The question here is at which strain along [1-100] under uniaxial stress the minimum direct gap of Cd2TeSe (P3m1) reaches 0.15 eV, within 0.01 eV. We'll answer it with PBEsol calculations in SIESTA. The runs are limited to -3, -2, -1 and 0 %, with nothing in between.

Our first run is at 0 %, and it comes out at 0.25 eV. Here the first run already used the outermost setting and landed too high. With only one side left to try, we take -1 %, and the result is 0.21 eV. We're getting closer, but we need to go further. At -2 % we get 0.18 eV. A linear estimate based on the last two runs says about -3.0 %. The nearest setting we have is -3 %, giving 0.15 eV. That's within the tolerance of the target, so we can stop here.

Here are all the runs from above, in the order we did them.

| strain (%) | minimum direct gap (eV) |
|---|---|
| 0 | 0.25 |
| -1 | 0.21 |
| -2 | 0.18 |
| -3 | 0.15 |